I wanted one of 14 crystals of space group Imm2 with a Debye temperature of 306 K, within 10 K. The candidates were calculated one by one with PET-MAD-S 1.6 in UPET 0.3.1.

Earlier calculations give the following mean nearest-neighbour distance for the candidates:

<table>
<tr><th>candidate</th><th>mean nearest-neighbour distance (Å)</th></tr>
<tr><td>GaIn2N3</td><td>2.021</td></tr>
<tr><td>In3Sb2As</td><td>2.710</td></tr>
<tr><td>Al4GaAs2P3</td><td>2.388</td></tr>
<tr><td>Na3LiAgBr2Cl3</td><td>2.771</td></tr>
<tr><td>Ga3Sb2As</td><td>2.530</td></tr>
<tr><td>Be4HgSe4S</td><td>2.256</td></tr>
<tr><td>Al2GaSb2As</td><td>2.539</td></tr>
<tr><td>Hf2NbCN2</td><td>2.238</td></tr>
<tr><td>PdPtBr8</td><td>2.465</td></tr>
<tr><td>InAu2Sb3</td><td>2.703</td></tr>
<tr><td>Al3Sb2As</td><td>2.544</td></tr>
<tr><td>GaInTlSb3</td><td>2.770</td></tr>
<tr><td>GaIn2BiSb2</td><td>2.775</td></tr>
<tr><td>Al2GaSb2P</td><td>2.480</td></tr>
</table>

For crystals of space group Imm2, earlier results suggest that those with a larger mean nearest-neighbour distance mostly have a lower Debye temperature. That helps narrow down which candidate to try.

First up: Be4HgSe4S, with a Debye temperature of 356 K.

That's too high, so next is a crystal with a larger mean nearest-neighbour distance: Al4GaAs2P3, at 2.388 Å. It gives 439 K.

Al4GaAs2P3 went in the opposite direction to what the mean nearest-neighbour distance suggested, so the mean nearest-neighbour distance is only a rough guide. Since the result is above the target, I picked a crystal with a larger mean nearest-neighbour distance, In3Sb2As with 2.710 Å, and got 203 K.

Going by a straight line through the last two results, the target sits at roughly 2.569 Å in mean nearest-neighbour distance. Next is Al3Sb2As (2.544 Å), the closest match left, at 307 K.

This one meets the target of 306 K, so the search ends here after four runs.